The volume per atom of AlGaInP3 (Cm) should come to 22.552 Å³, within 0.030 Å³. I searched for the strain along [010] under uniaxial stress that does this, using PBE in VASP. Keep in mind that the settings are limited to -4.5, -3, -1.5 and 0 %.

First I tried −3 %. The result was 22.181 Å³. The value is too low. From physics, stretching a crystal usually gives it more volume. So the next run uses −1.5 %. The result is 22.366 Å³.

From the last two runs, a linear estimate gives roughly 0.0 %. So I ran 0 %, the nearest setting. That gave 22.544 Å³. This lies within the tolerance of the target. The search took three runs.

Here are all the runs, in the order I made them.

| strain (%) | volume per atom (Å³) |
|---|---|
| −3 | 22.181 |
| −1.5 | 22.366 |
| 0 | 22.544 |